# Share of In replaced by Al required for a target formation energy in In2O3 (Pbcn)

This record addresses the following question: at which share of In replaced by Al does the formation energy of In2O3 (Pbcn) reach -3.0571 eV/atom, within 0.0700 eV/atom? The answer is determined by calculations with PBEsol in VASP 6.6.1. Results exist for the settings 0, 12.5, 62.5, 75 and 100 % only. Intermediate settings were not computed.

The search begins at 12.5 %, where the result is -1.7991 eV/atom. This is above the target. Since one run does not show which direction to take, a second run is made at 62.5 %, giving -2.5111 eV/atom. The previous step approached the target without reaching it. A run further on, at 100 %, yields -3.0632 eV/atom. This value lies within the tolerance of the target, and the search stops after three runs. An interpolation between the runs places the exact value of -3.0571 eV/atom near 99.6 %.